# Matching a wanted effective electron mass within a set of crystals that contain aluminium

Using LDA in GPAW 26.7.0, we calculate the effective electron mass of 10 crystals that contain aluminium one by one until a value of 0.052 mₑ, within 0.010 mₑ, turns up. Before these calculations, the structures were relaxed with PBE. Earlier calculations give the following values of band gap for the candidates:

| candidate | structure | band gap (eV) |
|---|---|---|
| AlN | wurtzite | 4.0 |
| Li2AlGaO4 | C2/m | 4.5 |
| AlBiO3 | R3c | 2.8 |
| Al2GaAs2P | I-4m2 | 1.2 |
| TaNbAl2N4O2 | P1 | 2.8 |
| Mg2AlIn3S8 | R-3m | 1.4 |
| GaAlN2 | Pmn2_1 | 2.9 |
| SrAl2SnO6 | P-3m1 | 1.1 |
| AlGa2N3 | P3m1 | 2.3 |
| AlGaCu2Te4 | I-4 | 0.4 |

Earlier results for crystals that contain aluminium point to a trend. A larger band gap mostly comes with a larger effective electron mass, so we pick candidates accordingly.

For Mg2AlIn3S8, the first crystal calculated, the effective electron mass is 0.380 mₑ. That result is too high, so a crystal with a smaller band gap comes next: SrAl2SnO6, whose band gap is 1.1 eV. It gives 0.362 mₑ. The last value is too high. A smaller band gap points to AlGaCu2Te4, at 0.4 eV, which gives 0.048 mₑ. That matches the target within the tolerance. This crystal is the one we were looking for.